We sought the biaxial strain in the (001) plane at which the in-plane stress of AgSnF6 (P-1) reaches -0.65 GPa, within 0.10 GPa, using PBEsol calculations in SIESTA. Within this study, runs can be made at -3, -1.5, +1.5 and +3 % and at no other setting.

We started at +3 %, which gives 1.05 GPa. At this stage the result was too high. It is known that more stretching needs more tensile stress, so +1.5 % was chosen next, giving 0.58 GPa. A straight line through the last two runs reaches the target at about -2.4 %. The nearest available setting, -3 %, gives -1.49 GPa. Linear estimation from the last two results places the target near -1.2 %, so we ran -1.5 %, which yields -0.68 GPa. The result agrees with the target of -0.65 GPa within the tolerance, so the search stopped here.